The task is to find the share of Co replaced by Cu that gives In2CoAu (Cmmm) a lattice parameter a of 5.5761 Å, to within 0.0100 Å. The lattice parameter a is calculated with PBE in the unnamed code. The available runs are limited to 0, 33.3, 66.7 and 100 %.

The first run, at 33.3 %, gives 5.6085 Å. With the value above the target, a probe at 66.7 % follows. It returns 5.7036 Å. The value moved away from the target. We therefore turn to 0 %, on the other side, which yields 5.5377 Å. The settings 0 % and 33.3 % are neighbours in the list of those available. The target of 5.5761 Å lies between their results. Neither result falls within the tolerance. The closer of the two is 33.3 %, with 5.6085 Å. A straight line between the two results reaches the target at about 18 %.